Dependence of the minimum direct gap of Sc3AlN4 (Pm) on the biaxial strain in the (010) plane

A search was made for the biaxial strain in the (010) plane at which the minimum direct gap of Sc3AlN4 (Pm) equals 1.540 eV to within 0.010 eV, using PBE as implemented in Quantum ESPRESSO 7.5. Only the settings -3, -2, -1 and 0 % can be examined, as the runs are restricted to these values.

The search begins at 0 %, where the value is 1.694 eV. With the first run placed at one end of the range of settings and its result too high, the remaining candidates all lay on one side, and the following run, at -1 %, gave 1.622 eV. A straight line through the last two results reaches the target at about -2.1 %. The nearest available setting is -2 %, which gives 1.542 eV. That result falls within the tolerance, which brought the search to an end.

In the table below, the runs described above appear in the sequence in which they were performed.

```
strain (%)  minimum direct gap (eV)
0                             1.694
-1                            1.622
-2                            1.542
```